A sequence of runs with PBEsol in VASP is carried out to identify the biaxial strain in the (111) plane at which the maximum zone-centre phonon frequency without LO shift of SiSn (zinc blende) equals 344 cm⁻¹ within 1 cm⁻¹. The settings considered here are restricted to -4.5, -3, -1.5 and 0 %.

A first calculation at −4.5 % gives 364 cm⁻¹. Since the result at the outermost setting already exceeded the target, only settings on one side were left. The calculation was then repeated with −1.5 %, which gave 353 cm⁻¹. From a straight line through the two most recent results, the target is expected at about +1.0 %. The run is made at 0 %, the nearest available setting, and gives 344 cm⁻¹. The target is thus reached within the tolerance, and the search was completed after three runs.